## The density of CoRuSi2 (P4mm) as a function of pressure

To pin down the pressure at which CoRuSi2 (P4mm) had a density of 7.71 g/cm³, within 0.02 g/cm³, a series of PET-MAD-S 1.6 runs was made in UPET. Only a fixed set of settings was available for the simulations: 0, 3, 6, 9 and 12 GPa.

At 0 GPa, the starting point, the result was 7.49 g/cm³. With the current value too low, the search drew on a basic fact: pressure raises the density. Following it, the next run was made at 3 GPa and gave 7.60 g/cm³. The last two runs, joined by a straight line, pointed to roughly 6.0 GPa. At 6 GPa, the closest setting on offer, the result was 7.70 g/cm³. This matched 7.71 g/cm³ closely enough, and the search was complete.

The table below lists every run described above, in the order in which it was made.

| pressure (GPa) | density (g/cm³) |
|---|---|
| 0 | 7.49 |
| 3 | 7.60 |
| 6 | 7.70 |